### Adjusting the lattice parameter a of TaCo6Mo (P4/mmm) by pressure

At which pressure does TaCo6Mo (P4/mmm) have a lattice parameter a of 5.023 Å, within 0.003 Å? Calculations with PBEsol in GPAW provide the answer. Runs exist for 0, 2.5, 5, 7.5 and 10 GPa and for no other settings, so the question has to be answered on this grid.

A first calculation at 0 GPa yields 5.053 Å. Our current result is too high. We know from physics that pressure usually shortens the lattice parameters. This points to 2.5 GPa as the next setting, and the calculation gives 5.038 Å.

The linear estimate from the last two runs is about 5.0 GPa. The nearest available setting is 5 GPa, and there the value is 5.024 Å. Since this lies within the tolerance, no further runs are needed. In total the search took three runs.